# Search for a target formation energy among crystals that contain aluminium

The aim is to find, among 11 crystals that contain aluminium, a crystal whose formation energy equals -0.5578 eV/atom to within 0.0400 eV/atom. Candidates are evaluated successively by PET-MAD-S 1.6 calculations with UPET 0.3.1.

The volume per atom of each candidate, known from earlier calculations, is listed below.

```
candidate            volume per atom (Å³)
Al4GaInN6 (P3m1)                   11.396
AlGa3Bi3P (Pmm2)                   28.806
Y2AlGaN4 (P3m1)                    14.592
Sc4Al2GaN7 (I4mm)                  10.259
AlGaInSb2P (C222_1)                27.744
Al3Ga3As2N4 (P3m1)                 14.122
AlGa2N3 (P3m1)                     11.064
AlGaIn2Sb4 (P3m1)                  32.057
AlGaIn2SbAs3 (Pmm2)                26.989
AlIn5SbAs3P2 (Cm)                  27.398
Al2GaInAsP3 (Amm2)                 22.222
```

Among crystals that contain aluminium, previous calculations indicate that a larger volume per atom generally accompanies a higher formation energy, and the selection is made accordingly.

The search starts with Al4GaInN6, which gives -1.1678 eV/atom. With the result too low, Al2GaInAsP3 is selected for its larger volume per atom (22.222 Å³). Its calculated value is -0.5607 eV/atom. With this result, the desired crystal has been found after two runs in total.